From a set of 11 crystals that contain tin, a crystal with a shear modulus of 55 GPa, within 3 GPa, is to be found. For this, SevenNet-0+D3(BJ) calculations in SevenNet are carried out on one candidate after another.

Values of the formation energy from earlier calculations are available for all candidates and are collected below.

```
candidate          formation energy (eV/atom)
MgZnSn2O6 (R3)                        −1.9365
ZnSn7O8 (Cm)                          −1.3564
SiSn3O8 (P2)                          −1.9573
HfSi2SnO8 (I-4m2)                     −2.7517
Sn3N4 (I-43d)                          0.1246
Sn3N4 (P6_3/m)                         0.1436
Mg2GeSnO6 (R3)                        −2.2382
Si2GeSnO8 (C2)                        −2.1880
Hf2GeSnO8 (Cmm2)                      −2.6544
PtSn2SeS5 (Cm)                        −0.4902
PtSnSe2S2 (C2/m)                      −0.3923
```

In earlier results for crystals that contain tin, the formation energies and shear moduli mostly move in opposite directions: a higher formation energy goes with a lower shear modulus. The search draws on this.

The first candidate is Sn3N4 (P6_3/m), with a calculated shear modulus of 28 GPa. To bring the result up, a candidate with a lower formation energy is needed. The next calculation is for PtSn2SeS5, with a formation energy of −0.4902 eV/atom, and gives 18 GPa. The result for PtSn2SeS5 moved away from the target, contrary to the rule of thumb, which shows that the formation energy is not the only factor. The search continues. As the value is too low, a candidate with a lower formation energy is selected, namely MgZnSn2O6, with −1.9365 eV/atom. Its result is 56 GPa. This crystal is therefore the one sought, and the search ends here.